I looked for the pressure at which ScGaO3 (R3c) has a lattice parameter a of 5.197 Å, within 0.003 Å. The runs used PBE in ABINIT. Keep in mind that the settings are limited to 0, 2.5, 5, 7.5 and 10 GPa.

I started at 0 GPa. That gave 5.216 Å. We are too high at this point. It is known that pressure usually shortens the lattice parameters. That points to 5 GPa, which gives 5.179 Å.

Drawing a straight line through the last two points gives about 2.6 GPa. The closest I could run was 2.5 GPa, which gave 5.197 Å. This lies within the tolerance of the target. The search took three runs.

The table below lists every run in order.

```
pressure (GPa),a (Å)
0,5.216
5,5.179
2.5,5.197
```